I wanted to know at which strain along [0001] under uniaxial stress the mean nearest-neighbour distance of Cd3SeS2 (P3m1) would come to 2.5418 Å, within 0.0010 Å. This was worked out with Stillinger-Weber calculations in LAMMPS. We were able to run the calculations at -1, 0, +1 and +2 % and at no other settings.

A first run was made at +1 %. It gave 2.5527 Å.

At this point the value was too high. From physics, stretching a crystal usually moves its atoms apart. Following this, 0 % was run next and gave 2.5419 Å.

The result was within the tolerance, and the search ended here after two runs.